Screening sheets that contain hafnium for a target electron affinity

Of 11 sheets that contain hafnium, the aim was to identify one with an electron affinity of 5.69 eV, to within 0.04 eV. The electron affinity was obtained with optB88-vdW in CP2K, candidate by candidate. The structures used here had previously been relaxed with PBE+D3(BJ). Earlier calculations had provided the band gap for every candidate. These values are given in the following table.

\begin{tabular}{lrr}
\hline
candidate & form & band gap (eV) \\
\hline
ZrHf3Se8 & 2 layers & 0.44 \\
Hf3SeS5 & 2 layers & 0.98 \\
ZrHf3N4Cl4 & 2 layers & 2.16 \\
ZrHf2S6 & single layer & 1.21 \\
ZrHfSn2S8 & 2 layers & 1.24 \\
HfBrN & single layer & 2.31 \\
HfTiS4 & 2 layers & 0.36 \\
HfSn2Se6 & single layer & 0.34 \\
ZrHfN2Cl2 & single layer & 2.11 \\
ZrHfS4 & 3 layers & 1.05 \\
Hf2Se3S & single layer & 0.70 \\
\hline
\end{tabular}

Among sheets that contain hafnium, earlier results had shown that a larger band gap was mostly accompanied by a smaller electron affinity. I used this to choose the next candidate. The search began with ZrHf3N4Cl4, which gave 4.77 eV. The result was too low. A candidate with a smaller band gap was therefore chosen, ZrHfS4 at 1.05 eV, and it gave 5.69 eV. With this result the crystal being looked for had been found, after two runs.